At which biaxial strain in the (0001) plane does the minimum direct gap of ScGa2InO6 (R3) come to 2.699 eV, to within 0.010 eV? Calculations with LDA in CP2K are used to answer this. The crystal structures had been relaxed with PBEsol before these calculations were performed. Calculations are available only at the following settings: -1.5, -0.75, 0, +0.75 and +1.5 %.

The search begins at 0 %, where the result is 2.854 eV. Being too high, this value calls for a second run, since the direction cannot be inferred from one point. At -1.5 % the result is 2.973 eV. The straight line defined by the last two runs meets the target at approximately +1.95 %. The next run is therefore made at +1.5 %, the nearest available setting, giving 2.697 eV. The result is within the tolerance, so no further run is needed. In total, three runs were made.